## Finding the biaxial strain in the (111) plane that gives Li2Se (antifluorite) a target in-plane stress

We look for the biaxial strain in the (111) plane at which Li2Se (antifluorite) has an in-plane stress of 1.4 GPa, within 0.2 GPa, using PBEsol calculations in VASP. Calculations are available only at the following settings: -2, -1, +1 and +2 %.

Starting at -2 %, the run gives -1.8 GPa. The value so far is too low. Since more stretching needs more tensile stress, the next run moves to +1 %, which gives 0.8 GPa. The last two runs, joined by a straight line, point to about +1.7 %. The run at +2 %, the nearest setting, gives 1.5 GPa. Here the result meets the tolerance, and the search ends.

The table below lists every run described above, in the order in which it was made.

```
strain (%)	in-plane stress (GPa)
-2	-1.8
1	0.8
2	1.5
```